Which of these 8 tungsten-doped crystals has a substitution energy of 1.749 eV, within 0.050 eV? I calculate the substitution energy one candidate at a time, with r2SCAN in GPAW 26.7.0.

Known changes in volume per atom of the candidates, from earlier calculations:

```
candidate  crystal structure                     defect  change in volume (%)
HfZn2            cubic Laves  W-doped, cell of 24 atoms                  −2.2
TiB2                  P6/mmm  W-doped, cell of 24 atoms                  −0.1
ZrNbC2                  R-3m  W-doped, cell of 28 atoms                  −0.8
HfTaNbC3                I4mm  W-doped, cell of 30 atoms                  −0.6
TaB2                  P6/mmm  W-doped, cell of 24 atoms                  −0.6
TiH2                fluorite  W-doped, cell of 48 atoms                  −0.2
Nb4As3P                   C2  W-doped, cell of 32 atoms                  −0.6
TaNbC                   P3m1  W-doped, cell of 27 atoms                  −0.8
```

Among tungsten-doped crystals, a larger change in volume per atom has mostly gone with a higher substitution energy in earlier results. This guides my choice.

I begin with W-doped TiH2 and get a substitution energy of 2.245 eV. The result is above the target, so the next pick has a smaller change in volume per atom. That is W-doped ZrNbC2, with −0.8 %, and it gives 1.521 eV. Below target. The next choice is W-doped HfTaNbC3, with a larger change in volume per atom of −0.6 %, giving 1.781 eV. This is the crystal I was looking for.